I wanted to find the biaxial strain in the (0001) plane at which Zn3TeSeS (P3m1) has a band gap of 0.29 eV (tolerance 0.01 eV), so I ran VASP with PBE at several settings. I can't choose the setting freely. The runs can be done at -1.5, -0.75, 0, +0.75 and +1.5 % and at no other values.

At +0.75 %, the first result was 0.34 eV.

Since the value was too high and one run says nothing about the direction, I checked 0 % too and found 0.32 eV.

I was heading the right way but hadn't reached the target, so I tried -0.75 % next. The result was 0.29 eV.

Close enough to the target, so I stopped here.

Listed in the order I made them, these are all the runs mentioned above.

| strain (%) | band gap (eV) |
|---|---|
| 0.75 | 0.34 |
| 0 | 0.32 |
| -0.75 | 0.29 |